## Finding a crystal with a given band gap among crystals that contain magnesium

Using LDA in SIESTA 5.4.2, I calculate the band gap of 12 crystals that contain magnesium one at a time until one reaches 1.353 eV within 0.100 eV. The crystal structures used here had been relaxed beforehand with r2SCAN.

The mean atomic mass of all candidates is known beforehand. It is given in the following table.

| candidate | mean atomic mass (u) |
|---|---|
| MgAl2SnO6 (R32) | 29.3 |
| MgZn2O3 (P3m1) | 33.8 |
| CaMg4PbS6O24 (P-3) | 25.6 |
| Mg3Zn5S8 (Pm) | 41.0 |
| Mg2GeSnO4 (Cm) | 38.0 |
| MgHgGePbAs4 (I-4) | 100.6 |
| Mg2Cd3Ag3 (P-6m2) | 88.7 |
| MgSn2PbTe4 (P2/m) | 122.4 |
| MgGe2SnN4 (Cm) | 43.0 |
| Y2MgO4 (I4/mmm) | 38.0 |
| MgMoN2 (P-6m2) | 37.1 |
| Mg2Hg2GePb3As8 (C2) | 109.0 |

The choice follows what earlier results show for crystals that contain magnesium, namely that the band gap tends to fall as the mean atomic mass rises.

The search begins with CaMg4PbS6O24. Its band gap is 4.842 eV. The result is above the target. Next is MgHgGePbAs4, with a higher mean atomic mass of 100.6 u, which gives 0.000 eV. Drawing a straight line through the last two points, I expect the target near a mean atomic mass of 79.6 u. I take Mg2Cd3Ag3, at 88.7 u the nearest one left, and get 0.000 eV. That is too low, so I take a crystal with a lower mean atomic mass next: MgGe2SnN4, whose mean atomic mass is 43.0 u. It gives 0.821 eV. The result is below the target. Next is MgZn2O3, with a lower mean atomic mass of 33.8 u, which gives 1.378 eV. The result lies within the tolerance, so this crystal is the one sought.